Finding a crystal with a chosen ionisation energy among films with (001) faces

We search 11 films with (001) faces for an ionisation energy of 2.7 eV, within 0.2 eV. Each candidate needs its own calculation. These use r2SCAN in GPAW 26.7.0. Previous calculations provide the band gap for all candidates. They are listed in the following table.

| candidate | crystal structure | film | band gap (eV) |
|---|---|---|---|
| NbAlO4(001) | C2/m | 6.2 Å | 4.147 |
| SnS2(001) | Fd-3m | 5.2 Å | 1.601 |
| PbF2(001) | Pnma | 3.8 Å | 4.994 |
| AlSiP3(001) | Pnma | 9.1 Å | 0.457 |
| RuSe2(001) | Pa-3 | 6.0 Å | 0.786 |
| Hf2N2O(001) | C2/c | 4.8 Å | 0.750 |
| CsI3(001) | Pnma | 10.1 Å | 2.127 |
| MgHf2O5(001) | Cmcm | 10.4 Å | 4.185 |
| HfO2(001) | rutile | 8.0 Å | 3.778 |
| PbSe(001) | rock salt | 12.4 Å | 1.339 |
| InAlN2(001) | – | 8 Å, In at the surface | 0.326 |

Earlier results for films with (001) faces show a trend. Those with a larger band gap mostly have a higher ionisation energy. We use this to choose the next candidate. The first calculation is for PbF2(001). It gives 6.9 eV. The result is above the target. The next candidate should have a smaller band gap. We take Hf2N2O(001), whose band gap is 0.750 eV. It gives 2.6 eV. The tolerance is met. We have found the crystal we were looking for.